### Pressure required for a given volume per atom of YSe (rock salt)

At what pressure does the volume per atom of YSe (rock salt) equal 22.7 Å³ to within 0.1 Å³? This is determined by PBEsol calculations in VASP 6.6.1. Only the settings 0, 1.5, 3 and 4.5 GPa can be computed.

Run 1: at 4.5 GPa, result 22.0 Å³.

Present result: too low. Relevant relation: pressure lowers the volume per atom. Next setting: 3 GPa. Result at 3 GPa: 22.3 Å³.

A straight line through the last two runs reaches the target at about 1.0 GPa. The nearest available setting is 1.5 GPa, which gives 22.7 Å³.

The deviation from 22.7 Å³ is within the tolerance. The search is complete after three runs.